The task was to find, among 15 crystals of space group Cm, one whose longitudinal speed of sound was 7.21 km/s within 0.20 km/s. Candidates were calculated one at a time with PET-OMAD-S in UPET 0.3.1.

Each candidate's mean nearest-neighbour distance, taken from earlier calculations, is given in the table.

```
candidate   mean nearest-neighbour distance (Å)
Mg4TeSe2S                                  2.54
Si4GeSn2C                                  2.20
Mg6Se5S                                    2.53
Si4GeSnC4                                  1.96
Mg3ZnO4                                    1.97
Ti4Al3Mo                                   2.70
Si2Ge3SnC6                                 1.93
Mg6BiAs3                                   2.67
Nb4As3P                                    2.55
Al3SbAs2                                   2.49
AlIn5As6                                   2.56
Al3GaB2N6                                  1.69
Hf2TaVC2                                   2.14
Pt3W2Ge                                    2.65
AlGa2InSb4                                 2.67
```

Earlier results for crystals of space group Cm showed that those with a larger mean nearest-neighbour distance mostly had a lower longitudinal speed of sound, and this guided the choice. The search began with Mg6BiAs3, at 4.09 km/s. Since the result was too low, we chose Mg3ZnO4, with a smaller mean nearest-neighbour distance of 1.97 Å. It gave 7.09 km/s. That matched the target of 7.21 km/s, so the search stopped after two runs.